Finding a crystal with a set minimum direct gap among crystals that contain caesium

Using r2SCAN in GPAW, we calculate the minimum direct gap of 9 crystals that contain caesium one by one until a value of 5.5 eV, within 0.2 eV, turns up. The geometries were taken from an earlier relaxation with PBEsol. Here are the candidates with their known mean atomic masses:

```
candidate          structure  mean atomic mass (u)
CsLaCl4                 R-3m                    69
CsCdF3      cubic perovskite                    60
CsSnCl3     cubic perovskite                    72
Cs2CdSnCl6            P4/mmm                    71
CsSnF3      cubic perovskite                    62
Cs2HgCl4                P2_1                    87
CsRbGa6                   Cm                    80
CsSnBr3     cubic perovskite                    98
Cs2PdC2                P-3m1                    79
```

The choice is guided by earlier results for crystals that contain caesium, where a higher mean atomic mass mostly went along with a smaller minimum direct gap.

Candidate one: CsSnBr3. Result: 0.5 eV. Because the result is too low, CsSnF3 is calculated next. Its mean atomic mass of 62 u is lower, and it yields 1.7 eV. That's too low, so next is a crystal with a lower mean atomic mass: CsCdF3, at 60 u. It gives 5.4 eV. The value is within the tolerance, so the search ends with this crystal after three runs.